The goal is the biaxial strain in its plane at which GeS (single layer) has a band gap of 1.38 eV, to within 0.01 eV. Runs use PBEsol in the unnamed code. Runs are only possible at the settings 0, +0.5, +1 and +1.5 %.

The first run, at 0 %, gives 1.27 eV.
Since the first run already sat at the end of the range and fell short of the target, only settings on one side are left. Next is +1 %: 1.43 eV.
A straight line through the two latest runs hits the target near +0.69 %, so the next run is at +0.5 %. It gives 1.36 eV.
No setting reaches the target. +0.5 % and +1 % are neighbouring settings whose results bracket 1.38 eV, but neither lies within the tolerance. The closer one is +0.5 %, with 1.36 eV. A straight line between the two results reaches the target at about +0.64 %.